For Zn3CdSe4 (Pmm2), the biaxial strain in the (100) plane is to be found at which the band gap equals 0.620 eV to within 0.020 eV. The question is answered by calculations with PBE, using VASP. No settings other than 0, +1.2, +2.4 and +3.6 % were considered in the calculations.

At 0 %, the first run yields 0.874 eV. A value that was too high was obtained in the first run, which used one of the two extreme settings. The remaining candidates all lay on one side, and +1.2 % was taken next. The result was 0.754 eV. The target is estimated at about +2.5 % by a straight line through the two latest runs. The nearest setting that can be used is +2.4 %, and it gives 0.629 eV. The target 0.620 eV is thereby reached within the tolerance, and no further runs were made.